The aim is to identify, among 11 crystals of four elements, one with a minimum direct gap of 1.049 eV within 0.200 eV. The candidates are calculated one after the other with PBEsol in Quantum ESPRESSO 7.5. For each candidate, the mean nearest-neighbour distance has already been calculated. The values are given below.

| candidate | structure | mean nearest-neighbour distance (Å) |
|---|---|---|
| AlGaSbP | P3m1 | 2.44 |
| Mg2Zn3Cd3O8 | Pm | 2.01 |
| BaTi3Pb2O9 | Cmmm | 2.13 |
| ScAl2GaN4 | Cm | 1.92 |
| CsRbZrF6 | P3m1 | 2.23 |
| NaHfCuN2 | P-4m2 | 2.20 |
| BaCaMg4As4 | P2/m | 2.76 |
| CaLaScO4 | I4mm | 2.02 |
| La2MgSiO6 | R-3 | 1.95 |
| ScGaP2O8 | P-4 | 1.60 |
| ZrHf2TiS8 | I-42m | 2.42 |

Earlier results for crystals of four elements show that those with a larger mean nearest-neighbour distance mostly have a smaller minimum direct gap. This is used to guide the choice of candidates. The search begins with ScAl2GaN4, and its minimum direct gap is found to be 3.236 eV. The value is too high. The next candidate is therefore CsRbZrF6, whose mean nearest-neighbour distance is larger, at 2.23 Å, and for which 7.049 eV is obtained. The calculation for CsRbZrF6 leads away from the target, contrary to the rule of thumb. Other factors besides the mean nearest-neighbour distance must be involved, and the search is resumed. A crystal with a larger mean nearest-neighbour distance is needed because the last value is too high. The choice falls on BaCaMg4As4 (mean nearest-neighbour distance 2.76 Å), which gives 1.088 eV. The target of 1.049 eV is met within the tolerance, and the search among the crystals ends here.